The question: which of 12 crystals of four elements has a Young's modulus of 149 GPa, within 6 GPa? The Young's modulus is calculated with PET-MAD-S 1.6+D3(BJ) in UPET, one candidate at a time.

For each candidate, earlier calculations provide the volume per atom. These values are collected below.

```
candidate	structure	volume per atom (Å³)
HfSn4Se2S8	P3m1	23.5
BiSb3Te4S2	Cm	30.4
Sb6Te4Se4S	Cm	29.4
Al2BP2N	P3m1	13.9
Al10GaBN12	P1	10.0
Ga2InSbAs2	P3m1	26.2
Ga3In3Te2Se4	Cm	28.8
Rb2TaNbS6	Fm-3m	22.9
ScSbTeSe2	P2/m	27.4
MgZnAsI	P3m1	28.5
Sc5Ga2InN8	P1	13.0
Al2Ga2InAs5	R3m	23.6
```

Earlier results for crystals of four elements show a trend. Those with a larger volume per atom mostly have a lower Young's modulus. We use this to guide the choice.

First candidate: MgZnAsI, with a Young's modulus of 33 GPa.

The result is too low. Al2BP2N has a smaller volume per atom, namely 13.9 Å³. It comes out at 184 GPa.

The last result is too high. So the next candidate has a larger volume per atom: Rb2TaNbS6, at 22.9 Å³. It gives 121 GPa.

The search ends here without a match. From the results so far and the rule that guided the search, the wanted crystal should have a volume per atom between 13.9 Å³ and 22.9 Å³. None of the untried candidates has a volume per atom in that range. The closest result was that of Rb2TaNbS6, at 121 GPa.